Screening crystals that contain boron by shear modulus

This section describes a search over 16 crystals that contain boron. The target is a shear modulus of 40.17 GPa, with a tolerance of 4.00 GPa, and each shear modulus is computed with PET-OMat-S in UPET, one candidate at a time. The candidates and their volume per atom, as known from earlier calculations, are these:

```
candidate            volume per atom (Å³)
B4SbAsP2 (R3m)                     13.907
Al3BAsP3 (Pmm2)                    18.981
Al2GaIn4B3Sb10 (C2)                28.390
Al3InB2P6 (Cm)                     18.204
MnCoB2 (Amm2)                       8.011
BaZn2B2 (I4/mmm)                   17.397
AlBBiAs (R3m)                      22.642
BaMoB2O6 (R-3)                     13.227
ZrWB4 (P-6m2)                      10.107
Lu2FeNi3B4C2 (C222)                10.561
AlInFe4B4 (Cmmm)                    9.795
Hf3Nb3B4 (Amm2)                    13.676
GaB3Sb4 (Amm2)                     21.108
B7As2P3N2 (Imm2)                   10.590
La3AlB (Pm-3m)                     29.537
YPt4B (P6/mmm)                     16.383
```

In crystals that contain boron, as earlier results show, the shear modulus mostly decreases as the volume per atom becomes larger. This served as our guide in the search.

First we calculate Al2GaIn4B3Sb10 and obtain 27.05 GPa.

The last result falls short, so we go to AlBBiAs, where the volume per atom is smaller (22.642 Å³). The calculation gives 42.72 GPa.

This crystal is the one the search was after. Finding it took two runs in total.